We search 17 crystals of space group R3m for a minimum direct gap of 1.82 eV, allowing 0.10 eV. One candidate at a time is calculated with LDA in GPAW. From earlier calculations, the candidates have the following formation energies:

| candidate | formation energy (eV/atom) |
|---|---|
| GaAlN2 | -1.1832 |
| MgPbSe2 | -0.6999 |
| CdPbS2 | -0.4772 |
| MgHgSe2 | -0.7188 |
| TlBiTeSe | -0.3207 |
| ZnPbS2 | -0.5593 |
| AlBN2 | -1.2336 |
| CeZrS2O2 | -2.7013 |
| Si2GeN4 | -0.9870 |
| GaInTeSe | -0.3937 |
| HgPbS2 | -0.2827 |
| MoS2 | -1.1062 |
| ZnSnSe2 | -0.3872 |
| Ga2SeS | -0.6284 |
| GaSe | -0.5514 |
| NaCNO | -1.0625 |
| B2SbAs | 0.2244 |

Guide for the search: in earlier results for crystals of space group R3m, a higher formation energy mostly came with a smaller minimum direct gap.

1. The calculation for TlBiTeSe, the first candidate, gives 0.16 eV.
2. The result is too low. With a lower formation energy of -1.1062 eV/atom, MoS2 is next and gives 1.82 eV.

The match is within the tolerance, so the search over crystals is complete.